Which of 12 crystals that contain scandium has a volume per atom of 30.9 Å³, within 0.7 Å³? The volume per atom is calculated with r2SCAN in VASP, one candidate at a time. Already available for all candidates is the mean atomic mass:

```
candidate                  mean atomic mass (u)
LaScB2O6 (R-3)                            30.15
ScGaO3 (R32)                              32.54
Sc2Si2O7 (Fd-3m)                          23.46
Sc3InN4 (P4/mmm)                          38.21
ScHfN2 (P4/mmm)                           62.87
ScAl2GaS6 (R3)                            36.10
Y3Sc2InN6 (P-3m1)                         46.29
ScInO3 (cubic perovskite)                 41.55
KScPb2S6 (Amm2)                           69.08
Sc5B2N7 (R3m)                             24.60
La2Y2Sc2O9 (P3m1)                         45.97
Cs2NaScCl6 (Fm-3m)                        54.65
```

Previous results show that, for crystals that contain scandium, the mean atomic masses and volumes per atom mostly rise together: a higher mean atomic mass goes with a larger volume per atom. The choice was made accordingly.

First run, ScInO3: volume per atom 13.0 Å³. Too low. Next is KScPb2S6, whose mean atomic mass is higher (69.08 u). Result: 31.3 Å³. This crystal is the one sought, and the search ends here.